Search across 16 crystals that contain magnesium. Target band gap: 2.39 eV ± 0.20 eV. Each candidate is run with GLLB-SC in GPAW. All structures were relaxed with PBEsol before these calculations.

Available beforehand: mean atomic mass for every candidate.

| candidate | structure | mean atomic mass (u) |
|---|---|---|
| MgZnAl3GaO8 | R3m | 26.3 |
| Mg3Br4F2 | I4/mmm | 47.8 |
| MgCd2Te3 | P3m1 | 105.3 |
| Mg4H5F3 | Imm2 | 13.3 |
| MgSiAs2 | I-42d | 50.6 |
| MgZn2Be2O5 | Cm | 25.3 |
| Mg2HgTe2Se | Imm2 | 97.2 |
| MgZnCd2S4 | I-4 | 55.3 |
| MgHgH3F | Amm2 | 41.2 |
| MgCd2Se3 | I-4m2 | 81.0 |
| Mg2TeSe | Cm | 63.8 |
| MgZnHgTe3 | Imm2 | 112.2 |
| Mg2ZnO3 | Immm | 27.0 |
| Mg3SbP | P3m1 | 45.1 |
| Mg2Cd4SeS5 | P3m1 | 61.5 |
| MgZn3O4 | P3m1 | 35.6 |

The choice follows a trend seen before in crystals that contain magnesium. A higher mean atomic mass there mostly means a smaller band gap.

Run 1, MgCd2Te3: 1.98 eV. This lies below the target. A crystal with a lower mean atomic mass is tried next: Mg2HgTe2Se, at 97.2 u. The result is 1.99 eV. Result too low. Next candidate MgCd2Se3, mean atomic mass 81.0 u, lower than before. Result 2.40 eV. Target met. This crystal ends the search after three runs.